# Worked example: tuning the mean nearest-neighbour distance of NaCNO (R3m) through the thickness of a film with (11-20) faces

Suppose we need NaCNO (R3m) with a mean nearest-neighbour distance of 1.487 Å, within 0.002 Å. Which thickness of a film with (11-20) faces achieves this? Calculations with r2SCAN in VASP 6.6.1 will tell. Calculations are available only at the following settings: 3.5, 5.2, 6.9 and 8.6 Å.

At 3.5 Å, the first result is 1.456 Å. Here the first result is too low, and it came from an extreme setting. That leaves settings on one side only. Taking 5.2 Å next, we obtain 1.473 Å. Still short of the target, so we continue to 6.9 Å, which gives 1.481 Å. That step went the right way but not far enough, so the next run is at 8.6 Å, further on. It gives 1.487 Å. Since this result is within the tolerance of the target, no further run is needed.

Gathered in one place, the runs of this exercise are listed below in the sequence in which they were made.

```
thickness (Å)	mean nearest-neighbour distance (Å)
3.5	1.456
5.2	1.473
6.9	1.481
8.6	1.487
```